For LaZnNi2 (P6_3/mmc), the volume per atom depends on biaxial strain in the (10-10) plane. The aim is a value of 16.4 Å³, within 0.1 Å³. The calculations are done with PBE in VASP 6.6.1. The settings at which a calculation may be performed are restricted to -1.5, 0, +1.5 and +3 %.

The first run is at 0 %. It gives 16.6 Å³.

So far the result was too high. It is known that stretching a crystal usually gives it more volume. That pointed to -1.5 % as the next setting. The run gave 16.4 Å³. This is within the tolerance. The search ends here.